We look among 11 crystals that contain lanthanum for one whose density of states near the Fermi level equals 0.67 states/eV per atom to within 0.02 states/eV per atom. Each candidate in turn receives a WC calculation in Quantum ESPRESSO 7.5. The geometries rest on PBEsol, with which we relax each crystal before the calculations reported here.

The table below gives the known mean atomic mass of each candidate.

| candidate | structure | mean atomic mass (u) |
|---|---|---|
| LaFe2RuO6 | R3 | 44.77 |
| LaRu2BiO6 | R32 | 64.60 |
| LaTi2BiO6 | Cm | 53.96 |
| LaAl2Ge2 | P-3m1 | 67.63 |
| LaTi2SbO6 | Cm | 45.24 |
| LaTi2BiO6 | R32 | 53.96 |
| La2ScTiO6 | P4/mmm | 46.66 |
| La2GaNi2As | Imm2 | 89.98 |
| NaLaTa2O6 | Fm-3m | 61.98 |
| La2TiGaO6 | P4/mmm | 49.14 |
| LaReBiSb | I4/mmm | 163.97 |

The choice of candidates draws on earlier results for crystals that contain lanthanum: within this group, a higher density of states near the Fermi level mostly accompanies a higher mean atomic mass.

We take LaTi2BiO6 (R32) first and obtain a density of states near the Fermi level of 0.41 states/eV per atom. Too low a value calls for a higher mean atomic mass. With 89.98 u, La2GaNi2As fits, and its calculation yields 0.63 states/eV per atom. We are below the target and move to LaReBiSb, whose mean atomic mass of 163.97 u is higher. This gives 0.77 states/eV per atom. After three runs, the search ends without a match. The results so far, together with the rule that guides the search, place the wanted crystal at a mean atomic mass between 89.98 u and 163.97 u, but none of the untried candidates falls in that range. The closest result belongs to La2GaNi2As, at 0.63 states/eV per atom.